### Screening of crystals that contain sulfur for a target band gap

To identify a crystal with a band gap of 0.61 eV (tolerance 0.10 eV) among 16 crystals that contain sulfur, candidates were calculated sequentially with WC in GPAW 26.7.0. The crystal structures had been relaxed with r2SCAN before these calculations. Known values of the mean atomic mass for all candidates are given in the following table.

```
candidate,mean atomic mass (u)
Rb2PbSeSO6 (R-3m),53.2
Mg3Se2S (I-4m2),43.8
HgS (rock salt),116.3
Cd3TeSeS (P3m1),96.0
AlGaCdS4 (I-4),48.2
CoAsS (Pca2_1),55.3
In2Se2S (Imm2),83.9
Zr3Hf3SN6O2 (Cm),63.8
CdHgTeS (P3m1),118.2
Mg2GaAgSe2S2 (Pmn2_1),56.0
TiPbS3 (cubic perovskite),70.2
SnS2 (I-42d),60.9
MgNi4S6 (R-3),41.0
Pb2SeS (P4/nmm),131.4
InTlS2 (I4/mcm),95.8
Cd3TeS2 (Cmc2_1),88.2
```

Earlier results show that band gaps of crystals that contain sulfur mostly fall as their mean atomic masses rise. The choice of candidates follows this.

1. For Mg3Se2S, the first candidate, the calculated band gap is 2.65 eV.
2. Since the value is above the target, Cd3TeSeS is chosen next for its higher mean atomic mass of 96.0 u. It yields 0.00 eV.
3. The linear estimate is a mean atomic mass of about 84.0 u. Among the candidates not yet calculated, In2Se2S is closest with 83.9 u. It gives 0.63 eV.

The crystal therefore matches the target, and no further candidates are needed.